## Searching among crystals of four elements for a given formation energy

Among 12 crystals of four elements, we look for one whose formation energy is -3.52 eV/atom, to within 0.10 eV/atom. Each candidate is calculated in turn with r2SCAN, using GPAW 26.7.0.

What we know in advance is the mean atomic mass of each candidate, shown in the table below.

```
candidate            mean atomic mass (u)
Cd4HgTe3Se2 (Imm2)                 119.10
AlCuSeS (Cc)                        50.39
HfTi2SiC4 (P3m1)                    43.79
LuNi2B2C (I4/mmm)                   54.33
W2Mo2Si5Ge3 (Amm2)                  76.49
TaNbCo3Ru3 (P-4m2)                  94.23
Na2TaNbSe6 (R3)                     79.37
AlGa2InSb4 (P-42m)                  96.04
ScGaInN3 (P3m1)                     45.25
Rb2KScF6 (I4/m)                     36.90
LuYSi2O7 (C2/c)                     39.28
Zr2NiPtSi4 (Cmc2_1)                 68.57
```

In earlier results for crystals of four elements, the crystals whose mean atomic mass is higher mostly have a formation energy that is higher. This trend guides the choice.

1. The first candidate is Na2TaNbSe6, whose formation energy comes out as -0.89 eV/atom.
2. Since the value is too high, the next candidate is Rb2KScF6, with a lower mean atomic mass of 36.90 u. Its result is -3.56 eV/atom.

Rb2KScF6 meets the target with -3.56 eV/atom, after two runs.